Which value of the biaxial strain in the (001) plane gives Ni3RuSiGe3 (Pm) the required strain normal to the plane

The task: find the biaxial strain in the (001) plane at which Ni3RuSiGe3 (Pm) has a strain normal to the plane of 2.5 %, give or take 0.2 %. Each trial is a PBE calculation run in VASP. The available settings are limited to -2.4, -1.2, +1.2 and +2.4 %.

As a starting point we take −1.2 %, which gives 1.2 %.
The current value is too low, and a crystal that is stretched in a plane usually gets thinner across it. Both together point to −2.4 % as the next setting. Running it gives 2.4 %.
That is within the tolerance of the target, so no further runs are needed.